Goal: among 9 crystals of three elements, find one with a c-axis lattice thermal conductivity at 300 K of 9.5 W/(m K) (tolerance 0.4 W/(m K)). Each candidate is calculated separately in UPET at the PET-OMAD-S level.

Listed here: transverse speed of sound for every candidate, taken from earlier calculations.

\begin{tabular}{lrr}
\hline
candidate & structure & transverse speed of sound (km/s) \\
\hline
Al2InSb3 & I-4m2 & 2.3 \\
CdZnS2 & P3m1 & 2.3 \\
BaWO4 & I4\_1/a & 1.9 \\
ZnCdTe2 & P3m1 & 1.7 \\
Al2InAs3 & I-4m2 & 2.6 \\
GaAgTe2 & I-42d & 1.7 \\
Al2InP3 & I-4m2 & 3.3 \\
In2BiAs & I-42d & 1.7 \\
Zn2CdS3 & P3m1 & 2.4 \\
\hline
\end{tabular}

Among crystals of three elements, a higher transverse speed of sound mostly goes with a higher c-axis lattice thermal conductivity at 300 K, according to earlier results. The choice follows this. The first calculation, for BaWO4, gives 1.8 W/(m K). The result is below target. Next comes Al2InAs3, whose transverse speed of sound is higher at 2.6 km/s, and it gives 12.0 W/(m K). Drawing a straight line through the two latest points gives a transverse speed of sound of roughly 2.4 km/s. Zn2CdS3, with 2.4 km/s, is nearest and yields 10.1 W/(m K). The result is above target. Next comes Al2InSb3, whose transverse speed of sound is lower at 2.3 km/s, and it gives 9.7 W/(m K). Match found. The search ends with this crystal.